Here the candidates are 8 crystals that contain nitrogen, and the target is an effective hole mass of 1.01 mₑ within 0.02 mₑ. We compute it with LAK in VASP for one crystal at a time. We did not relax the structures again, since they had already been relaxed with r2SCAN+rVV10.

Before starting, it helps to collect what earlier calculations tell us about the band gap of each candidate:

| candidate | structure | band gap (eV) |
|---|---|---|
| GaBN2 | Amm2 | 3.31 |
| Al2B4As3N3 | Amm2 | 0.89 |
| AlB2N3 | Fmm2 | 3.61 |
| GaB2N3 | Fmm2 | 3.52 |
| AlGa2N3 | Fmm2 | 1.91 |
| InB2N3 | Fmm2 | 2.68 |
| Al2B4P3N3 | Amm2 | 1.13 |
| ScB2N3 | Fmm2 | 1.37 |

For crystals that contain nitrogen, earlier results suggest a simple rule: a larger band gap usually means a larger effective hole mass. We let this rule steer the search. Starting with GaBN2, we find an effective hole mass of 1.93 mₑ. The value exceeds the target. Next is Al2B4As3N3, with a smaller band gap, namely 0.89 eV. The calculation gives 0.59 mₑ. Drawing a straight line through the last two results, we expect the target at a band gap of roughly 1.65 eV. We take AlGa2N3 (1.91 eV) and obtain 1.01 mₑ. That makes it the crystal we set out to find.